Runs with r2SCAN+D3(BJ) in GPAW 26.7.0 are used to find the biaxial strain in the (0001) plane at which HfTe2 (CdI2 type) has a mean nearest-neighbour distance of 2.852 Å, to within 0.001 Å. Calculations are available only at the following settings: -3.6, -2.4, -1.2 and 0 %.

The search begins at 0 %, which gives 2.878 Å. As the result to date is too high, and because stretching a crystal usually moves its atoms apart, the search moves to -1.2 %. This gives 2.868 Å. A linear estimate based on the last two runs gives about -3.1 %. Taking the nearest available setting, -3.6 %, the result is 2.852 Å. This value is acceptable, being within the tolerance, and the search concludes with three runs in all.

Below, the runs set out above are listed in full, in the order in which they were made.

```
strain (%)	mean nearest-neighbour distance (Å)
0	2.878
-1.2	2.868
-3.6	2.852
```